**Adjusting pressure to reach a target minimum direct gap for SrHfSnPbO6 (Pmmm)**

I want the pressure that brings the minimum direct gap of SrHfSnPbO6 (Pmmm) to 3.45 eV, within 0.02 eV, and I find it through vdW-DF-cx calculations in SIESTA 5.4.2. I took the structures from an earlier relaxation with PBE. The available settings are 0, 3, 6, 9 and 12 GPa. I cannot run the calculation at any other value.

The first run, at 0 GPa, gives 3.16 eV. Because the first run, at the end of the range, gave a value that was too low, I could only move in one direction. I chose 3 GPa and obtained 3.28 eV.

A straight line through the last two runs reaches the target at about 7.3 GPa. The nearest available setting is 6 GPa, which gives 3.37 eV. A linear estimate from the last two runs puts the target near 8.7 GPa, so I run at 9 GPa, the closest setting available. It gives 3.45 eV. With that, the target is met and no further runs are needed.

The table below lists every run described above, in the order I made them.

| pressure (GPa) | minimum direct gap (eV) |
|---|---|
| 0 | 3.16 |
| 3 | 3.28 |
| 6 | 3.37 |
| 9 | 3.45 |